The lattice parameter a of LaZrNO2 (Pmma) depends on the pressure. We look for the pressure at which it equals 5.88 Å, within 0.01 Å. All runs use PBEsol in VASP. The calculations are limited to the settings 0, 2.5, 5 and 10 GPa.

At 0 GPa, the calculation gives 5.96 Å. Physics helps here: pressure usually shortens the lattice parameters. The current value is too high. So we move to 2.5 GPa. Its result is 5.93 Å. A linear estimate from the last two runs gives about 6.7 GPa. The nearest setting we can use is 5 GPa. There the value is 5.91 Å. We draw a straight line through the last two results. It meets the target near 8.8 GPa. We run at 10 GPa, the closest setting, and get 5.86 Å. The settings 5 GPa and 10 GPa are neighbours. The target 5.88 Å lies between their results. Neither result is within the tolerance, however. The closer of the two is 10 GPa, with 5.86 Å. A straight line between the two results reaches the target at about 8.0 GPa.